Task: among 12 crystals of space group R3m, find one with a density of 5.928 g/cm³ ± 0.200 g/cm³. Candidates are calculated one by one with r2SCAN in the unnamed plane-wave code.

The mean atomic mass, already known, is listed for each candidate:

```
candidate,mean atomic mass (u)
BaCaTi2O6,37
AlInBiAs,106
Mg3AlGaO6,24
In5As2PN2,78
Al4SbAs2P,51
AlGa3Sb3P,79
Tl8Te2SeC4S,128
TiTaVC2,61
Ga4SbAs2P,73
Mg2Cd2TeS3,62
In4SbAs2P,95
AlN,20
```

Among crystals of space group R3m, earlier results indicate that a higher mean atomic mass mostly goes with a higher density. The choice of candidates was guided by this.

In4SbAs2P is calculated first: 5.378 g/cm³. The value falls short of the target. A higher mean atomic mass is chosen, that of AlInBiAs (106 u), giving 5.844 g/cm³. The crystal sought is therefore this one. No further candidates were examined.